Search over biaxial strain in the (001) plane for a target volume per atom of GeSnO4 (P2_1/c)

Target: a volume per atom of 10.870 Å³ (tolerance 0.020 Å³) for GeSnO4 (P2_1/c), to be reached by adjusting the biaxial strain in the (001) plane. Method PET-MAD-S 1.6, code UPET. Only the settings -0.8, 0, +0.8 and +1.6 % are available for runs.

A first calculation at 0 % yields 10.635 Å³. The current value is too low. Since stretching a crystal usually gives it more volume, the next run uses +0.8 %, which gives 10.745 Å³. From the last two runs, a linear estimate gives roughly +1.71 %. The closest setting that can be used is +1.6 %. It yields 10.857 Å³. This matches the target within tolerance. Three runs in total.